Which of 15 crystals of space group Pm has a longitudinal speed of sound of 5.6 km/s, within 0.1 km/s? We calculated the longitudinal speed of sound for one candidate at a time with MACE-MPA-0 in MACE 0.3.16.

Previous calculations provide the mean nearest-neighbour distance for every candidate, listed below.

| candidate | mean nearest-neighbour distance (Å) |
|---|---|
| Ni2Pd4Ge2Sn | 2.493 |
| Co6Ni2Si3Ge | 2.321 |
| HfNb3Si3Ge | 2.536 |
| In3BiAsP | 2.681 |
| Si4Ge3Pb4C5 | 2.112 |
| NiCu4AgSn2 | 2.660 |
| Cs2Y2S3O | 2.742 |
| Zr3Si3N8 | 1.835 |
| Mg4ZnCdAs4 | 2.651 |
| Sc3Al3Ga2N8 | 1.946 |
| CoNiIr2Si4 | 2.351 |
| SiGePbN4 | 1.838 |
| Fe2TeSeS2 | 2.304 |
| Ti3PdSi2Ge2 | 2.548 |
| Au3Pd5Sn8 | 2.772 |

The choice is guided by earlier results for crystals of space group Pm: in these, a larger mean nearest-neighbour distance usually comes with a lower longitudinal speed of sound. We began with Cs2Y2S3O, which gives 4.0 km/s. Below the target, hence a smaller mean nearest-neighbour distance: CoNiIr2Si4, with 2.351 Å, gives 5.6 km/s. This crystal matches the target of 5.6 km/s, and the search stops.